The aim is to find the pressure at which the width of the top valence band of MgO (rock salt) reaches 1.79 eV, within 0.02 eV. This is determined by calculations with PBE in the unnamed code. Calculations are available only at -1, 0, 3, 7, 15, 30, 50, 75 and 100 GPa.

An initial calculation at 100 GPa resulted in 2.42 eV. A value that was too high was obtained with the first run, which used an extreme setting. Settings on one side only are left to be tried. 15 GPa was run next and yielded 1.86 eV. A linear estimate from the last two results places the target near 4.4 GPa. The closest available setting is 3 GPa, which gave 1.74 eV. Joining the last two results by a straight line puts the target at roughly 8.0 GPa. At 7 GPa, the nearest available setting, the result was 1.79 eV. The target of 1.79 eV is thereby met within the tolerance, and the search was stopped.